The Fermi velocity of ZrN (rock salt) is to reach 10.36 ×10⁵ m/s, within 0.02 ×10⁵ m/s, by choice of the strain along [001] under uniaxial stress. Runs use r2SCAN in the unnamed plane-wave code. Calculations can be run at 0, +1, +2 and +3 % only.

A first run at 0 % yields 10.52 ×10⁵ m/s. Run one, at the limit of the range, gave too high a value, which leaves the settings on one side. Of these, +2 % is next and yields 10.18 ×10⁵ m/s. By a straight line through the last two runs, the target lies near +0.9 %. At +1 %, the nearest available setting, the result is 10.35 ×10⁵ m/s. That is close enough to the target, so the search stops here.

The following table collects the runs in the sequence in which they were performed.

<table>
<tr><th>strain (%)</th><th>mean Fermi velocity (×10⁵ m/s)</th></tr>
<tr><td>0</td><td>10.52</td></tr>
<tr><td>2</td><td>10.18</td></tr>
<tr><td>1</td><td>10.35</td></tr>
</table>